Mean nearest-neighbour distance across crystals that contain oxygen: progress toward a match

The question for this part of the work was which of 9 crystals that contain oxygen reaches a mean nearest-neighbour distance of 2.162 Å, within 0.009 Å. We answered it with MACE-MPA-0 calculations in MACE 0.3.16, one candidate after another.

Below, each candidate appears with its mean atomic mass, which was available from the outset.

\begin{tabular}{lrr}
\hline
candidate & structure & mean atomic mass (u) \\
\hline
MgZn2Cu2O5 & R3m & 36 \\
SrCaSn2O6 & I-42m & 46 \\
GeO2 & P6\_322 & 35 \\
LaAlSnPbO6 & F-43m & 59 \\
BaSrTa2O6 & P4/mmm & 68 \\
Al5InAg6O12 & P-31m & 45 \\
LaSc2BiO6 & R32 & 53 \\
Ba2TaBiO6 & R-3 & 76 \\
Ca3TiO5 & I4/mcm & 28 \\
\hline
\end{tabular}

Among crystals that contain oxygen, a higher mean atomic mass has generally gone together with a larger mean nearest-neighbour distance in earlier results, so the search was steered accordingly.

For GeO2, the first candidate, the mean nearest-neighbour distance turned out to be 1.750 Å. With the value below the target, we moved to Ba2TaBiO6, whose mean atomic mass of 76 u is higher, and found 2.202 Å. Drawing a straight line through the two most recent results points to a mean atomic mass of roughly 72 u. Among the candidates left, BaSrTa2O6 lies closest, at 68 u, and its calculation returned 2.208 Å. The value for BaSrTa2O6 went the wrong way, contrary to the rule we had assumed, so other influences besides the mean atomic mass must play a part. We kept searching. Since the value lay above the target, the next candidate was LaSc2BiO6, which has a lower mean atomic mass of 53 u, and its calculation returned 2.157 Å. This is the crystal that was sought, so the search ended here after four runs.